Selecting among crystals of space group Cm by longitudinal speed of sound

We look for a crystal with a longitudinal speed of sound of 4.032 km/s, within 0.200 km/s, among 9 crystals of space group Cm. Candidates are calculated one at a time with PET-OMat-S, using UPET 0.3.1.

For each candidate, the mean atomic mass is already known and is given in the following table.

| candidate | mean atomic mass (u) |
|---|---|
| TaNb2AsP2 | 84 |
| NbBiSe4 | 103 |
| CoRu | 80 |
| CsGeBr2Cl | 80 |
| Si9Ge | 33 |
| Zn4Be2Se3S3 | 51 |
| Pb4Se3S5 | 102 |
| SiGe4C | 55 |
| Al3Ga2As3N2 | 47 |

Earlier results for crystals of space group Cm show that those with a higher mean atomic mass mostly have a lower longitudinal speed of sound. This guides the choice of candidates.

1. The first candidate is TaNb2AsP2, and its longitudinal speed of sound comes out at 6.177 km/s.
2. This is too high, so the next candidate has a higher mean atomic mass: NbBiSe4, whose mean atomic mass is 103 u. It gives 1.937 km/s.
3. A straight line through the last two results puts the target at a mean atomic mass of about 94 u. Of the candidates left, Pb4Se3S5 comes nearest, at 102 u, and it gives 2.721 km/s.

The search stops here. Based on the results collected and the rule used for the search, the crystal we are looking for should have a mean atomic mass between 84 u and 102 u, but no candidate that has not yet been tried lies in that interval. The nearest value found was 2.721 km/s, for Pb4Se3S5.